This section searches 8 crystals that contain rubidium for a maximum zone-centre phonon frequency without LO shift of 440.4 cm⁻¹ ± 30.0 cm⁻¹. Calculations use PBE in VASP 6.6.1, one candidate at a time. Mean atomic mass of the candidates, known in advance:

| candidate | structure | mean atomic mass (u) |
|---|---|---|
| Rb2PtC2 | P-3m1 | 78 |
| RbCuTe | P4/nmm | 92 |
| Rb2ZrF6 | P-3m1 | 42 |
| Rb2SnBr6 | Fm-3m | 85 |
| RbCd2AsS | I-4m2 | 83 |
| RbSnBr3 | cubic perovskite | 89 |
| Rb3PtO2 | P4_2/mnm | 81 |
| RbLi3O2 | P-3m1 | 23 |

Among crystals that contain rubidium, a higher mean atomic mass has mostly gone with a lower maximum zone-centre phonon frequency without LO shift in earlier results, and the search uses this.

For Rb3PtO2, the first candidate, the calculation gives 649.3 cm⁻¹. Too high. Next candidate with a higher mean atomic mass: RbCuTe (92 u), result 114.4 cm⁻¹. Fitting a straight line to the last two points gives a mean atomic mass of about 85 u. Rb2SnBr6, at 85 u, is the nearest match left. It yields 198.5 cm⁻¹. The result falls short of the target. The next choice, RbCd2AsS, has a lower mean atomic mass of 83 u and gives 284.5 cm⁻¹. The search ended without a match. Based on the results so far and the rule that guided the search, the wanted crystal should have a mean atomic mass between 81 u and 83 u. None of the untried candidates lies in that range. The closest result was that of RbCd2AsS, at 284.5 cm⁻¹.